### Biaxial strain in the (0001) plane as a route to a target strain normal to the plane in RhRu9 (P-6m2)

The aim is to find the biaxial strain in the (0001) plane at which RhRu9 (P-6m2) has a strain normal to the plane of 0.691 %, within 0.100 %. Each run is an r2SCAN calculation in VASP. The search is limited to the settings -2.4, -1.2, +1.2 and +2.4 %, since runs are possible there and nowhere else.

A first run at +2.4 % gives -1.347 %.

The current result is too low, and a crystal that is stretched in a plane usually gets thinner across it. The search therefore continues with -1.2 %, which gives 0.682 %.

That meets the target within the tolerance, so the search finishes with two runs.